## A crystal with the chosen band gap among crystals that contain lithium

This entry searches 12 crystals that contain lithium for one with a band gap of 2.64 eV, allowing 0.30 eV. I calculate candidates in turn with PBE, using VASP. Earlier calculations provide the mean nearest-neighbour distance for all candidates, listed here.

```
candidate,structure,mean nearest-neighbour distance (Å)
LiAg3Br2Cl2,P4mm,2.6945
CaLi10Cd,P6/mmm,2.9250
SrLiAlF6,P-31c,1.9273
LiNbO3,R3c,1.9244
LiZn2InSe4,I-42m,2.5181
LiAlPb2O6,Pmm2,2.0347
CsLi2AuS2,C2/m,2.5218
LiNd2AgP4,P-4m2,2.6992
KLiO,P6_3/mmc,2.2912
NaLiB2O4,C2,1.6577
Li7Pb2,Cmmm,2.7966
Li2TiCu2S4,I-42m,2.3288
```

Earlier results for crystals that contain lithium show that those with a larger mean nearest-neighbour distance mostly have a smaller band gap. This guides the choice of the next candidate.

I start with LiZn2InSe4, which gives 1.36 eV. Since the value is too low, a smaller mean nearest-neighbour distance is needed. KLiO has 2.2912 Å and gives 2.54 eV. This is the crystal that was looked for, so the search ends here.